### A crystal with the wanted maximum zone-centre phonon frequency without LO shift among crystals of space group P6_3/mcm

We looked for a crystal with a maximum zone-centre phonon frequency without LO shift of 639.2 cm⁻¹, give or take 20.0 cm⁻¹, among 12 crystals of space group P6_3/mcm. Candidates were calculated one by one with PET-OMat-S in UPET. Here is the bulk modulus for each candidate, taken from earlier calculations.

| candidate | bulk modulus (GPa) |
|---|---|
| Ta5P6 | 102.7 |
| Ti2V3Ge3 | 138.3 |
| Zr3W2Si3 | 169.0 |
| Hf3Ti2Ge3 | 131.4 |
| Zr3Ti2Ge3 | 122.2 |
| Th5Sn3 | 69.4 |
| Hf3Ga3Mo2 | 142.3 |
| Ti2Nb3Ge3 | 158.1 |
| Nb5C6 | 235.2 |
| W5Ge3 | 215.6 |
| Mn5Sn3 | 61.0 |
| La5Pb3Br | 46.9 |

Since earlier results for crystals of space group P6_3/mcm show a higher bulk modulus mostly going with a higher maximum zone-centre phonon frequency without LO shift, the search follows that pattern when choosing candidates.

First up is Mn5Sn3. Its maximum zone-centre phonon frequency without LO shift comes out at 260.9 cm⁻¹. The result is below the target, so the next candidate should have a higher bulk modulus. W5Ge3, with 215.6 GPa, comes out at 300.9 cm⁻¹. That is too low, so next comes a crystal with a higher bulk modulus: Nb5C6, at 235.2 GPa. It gives 678.5 cm⁻¹. After three runs, the search ends without a match. Going by the results so far and the rule behind the search, the crystal we want should have a bulk modulus between 215.6 GPa and 235.2 GPa, but none of the untried candidates falls in that range. The nearest result was Nb5C6's, at 678.5 cm⁻¹.